### Finding the biaxial strain in the (001) plane that gives Si (diamond) a chosen density

I wanted to know at which biaxial strain in the (001) plane the density of Si (diamond) reaches 2.379 g/cm³, within 0.006 g/cm³. I answered this with calculations using MEAM in LAMMPS. The answer has to come from runs at -2, -1, 0, +1 and +2 %, as I cannot run at any other setting.

At 0 %, the first run gives 2.334 g/cm³. So far the value is too low. Since stretching a crystal usually lowers its density, I moved to −1 %, which gives 2.362 g/cm³. The linear estimate from the last two runs is about −1.6 %. I used −2 %, the nearest setting available, and it gives 2.390 g/cm³. The search ends here without a match. −2 % and −1 % are neighbours among the available settings, and 2.379 g/cm³ lies between their results. Neither result is within the tolerance. Of the two, −2 % comes closest with 2.390 g/cm³. A linear interpolation places the target at about −1.6 %.

The table below lists all runs described above, in the order in which I made them.

```
strain (%)  density (g/cm³)
0                     2.334
−1                    2.362
−2                    2.390
```